The question here is which of 8 hafnium vacancies has a defect formation energy of 16.579 eV, within 0.400 eV, with the defect formation energy calculated for one candidate at a time at the SevenNet-l3i5+D3(BJ) level in SevenNet.

The maximum shift of a host atom of each candidate is known from earlier calculations and is listed in the following table.

| candidate | crystal structure | defect | max. shift of a host atom (Å) |
|---|---|---|---|
| HfSiO4 | I4_1/amd | Hf vacancy, cell of 35 atoms | 0.19 |
| Hf2Se3S | P3m1 | Hf vacancy (next to 3 S and 3 Se), cell of 23 atoms | 1.18 |
| HfSeS | – | Hf vacancy, sheet, cell of 35 atoms | 0.11 |
| HfO2 | I4_1/amd | Hf vacancy, cell of 29 atoms | 0.29 |
| Zr2Hf2Se7S | Pm | Hf vacancy (next to 1 S and 5 Se), cell of 23 atoms | 0.95 |
| LaHf2AgO6 | Pmn2_1 | Hf vacancy, cell of 39 atoms | 0.90 |
| HfSe2 | CdI2 type | Hf vacancy, +1.5% biaxial strain in the (0001) plane, cell of 26 atoms | 1.08 |
| Hf3TiSe8 | P2/m | Hf vacancy (site 3 of 3), cell of 23 atoms | 0.22 |

Among hafnium vacancies, earlier results indicate that a larger maximum shift of a host atom mostly goes together with a lower defect formation energy, which served as a guide in selecting the next candidate. The Hf vacancy in Hf2Se3S is taken as the first candidate and yields 6.612 eV. Because the last value is too low, the Hf vacancy in HfO2 is chosen next for its smaller maximum shift of a host atom of 0.29 Å, yielding 6.873 eV. As the result falls short of the target, the search turns to a crystal with a smaller maximum shift of a host atom, namely the Hf vacancy in HfSiO4 (0.19 Å), and obtains 18.022 eV. Drawing a straight line through the two most recent results places the target at a maximum shift of a host atom of roughly 0.20 Å, which leads to the Hf vacancy in Hf3TiSe8 (0.22 Å) and a result of 6.938 eV. After four runs, the search ends without a match. Both the accumulated results and the selection rule point to a maximum shift of a host atom between 0.19 Å and 0.22 Å for the sought crystal, but no remaining candidate lies in this range, and the nearest result, 18.022 eV, belongs to the Hf vacancy in HfSiO4.